### Selecting from crystals that contain scandium by elastic constant C11

Which of 10 crystals that contain scandium has an elastic constant C11 of 236.6 GPa within 5.0 GPa? Elastic constant C11 is calculated one candidate at a time with PBEsol in the unnamed code. Below are the volumes per atom of all candidates, as calculated earlier.

| candidate | volume per atom (Å³) |
|---|---|
| Sc2N (I4_1/amd) | 15.5 |
| Sc3Al3Ga2Ir (P-62m) | 17.3 |
| LuScO3 (R-3c) | 13.1 |
| ScFe2 (cubic Laves) | 13.3 |
| ScAlIn2O6 (P-6m2) | 11.8 |
| ScCuSe2 (I-42d) | 23.5 |
| YScO3 (R32) | 12.9 |
| ScIrSi3 (I4mm) | 16.0 |
| ScAs (rock salt) | 19.8 |
| YScInN3 (I4mm) | 12.8 |

Among crystals that contain scandium, those with a larger volume per atom have mostly had a lower elastic constant C11 in earlier results, which guides the search.

Candidate 1 is YScInN3, with an elastic constant C11 of 345.1 GPa. The result is too high, which points to a larger volume per atom. The next candidate is therefore Sc3Al3Ga2Ir, with a volume per atom of 17.3 Å³, and it gives 191.4 GPa. The last two results, joined linearly, point to a volume per atom of about 16.0 Å³. Of those left, ScIrSi3 is closest (16.0 Å³). Result 177.9 GPa. For ScIrSi3 the value went the wrong way, so volume per atom is not the only factor. Continuing. Since the result falls short, the next pick has a smaller volume per atom: YScO3 at 12.9 Å³, yielding 294.6 GPa. Above the target, so a larger volume per atom is tried next. ScFe2, at 13.3 Å³, gives 233.9 GPa. Close enough to 236.6 GPa, so this is the crystal sought.